Finding the strain along [010] under uniaxial stress that gives BaSrZr2O6 (Amm2) a desired volume per atom

We want to find the strain along [010] under uniaxial stress at which BaSrZr2O6 (Amm2) has a volume per atom of 14.405 Å³, to within 0.009 Å³, using PBEsol calculations in VASP 6.6.1. Calculations are available only at the following settings: -1.5, -0.75, 0, +0.75 and +1.5 %.

A first calculation at 0 % yields 14.432 Å³. The value so far is too high. Since stretching a crystal usually gives it more volume, the next setting to try is −0.75 %, which gives 14.385 Å³. The search ends without a match. The target of 14.405 Å³ lies between the results for −0.75 % and 0 %, two neighbouring settings, yet neither is close enough. Of the two, −0.75 % comes nearest, with 14.385 Å³. Interpolating linearly between them places the target at roughly −0.43 %.